At which pressure does the minimum direct gap of ZnSO4 (F-43m) reach 4.935 eV, within 0.030 eV? Calculations with PBEsol in VASP answer this. The available settings are 0, 1.5, 3, 4.5 and 6 GPa, and no others can be run.

The first setting is 0 GPa, and it gives 4.522 eV. The first run used a setting at one end of the range, and its result was too low. Only settings on one side of it remain. The next run uses 3 GPa and gives 4.858 eV.

The value moved toward the target without reaching it. The next run is further along, at 6 GPa, and gives 5.127 eV. A straight line through the last two runs reaches the target at about 3.9 GPa. The nearest available setting is 4.5 GPa, which gives 5.000 eV. The search ends without a match. Between 3 GPa and 4.5 GPa, two adjacent settings, the result passes 4.935 eV, yet neither lands within the tolerance. 4.5 GPa comes closest, giving 5.000 eV. Interpolating linearly between them gives a setting of about 3.8 GPa.